Target: a mean nearest-neighbour distance of 2.2506 Å (within 0.0030 Å) for LiGaS2 (Pna2_1). The thickness of a film with (010) faces is varied and each setting is calculated with PET-OMAD-S in UPET. Calculations are available only at 3.9, 7.9, 11.8 and 15.8 Å.

The first run, at 3.9 Å, gives 2.2113 Å.

A value below the target at the end of the range leaves only one direction open. The run with 11.8 Å comes next and gives 2.2682 Å.

With the target between the values at 3.9 Å and 11.8 Å, 7.9 Å is tried next and gives 2.2512 Å.

The result meets the target of 2.2506 Å within the tolerance. The search is complete.

In the following table, the runs are listed in the order in which they were carried out.

```
thickness (Å)  mean nearest-neighbour distance (Å)
3.9                                         2.2113
11.8                                        2.2682
7.9                                         2.2512
```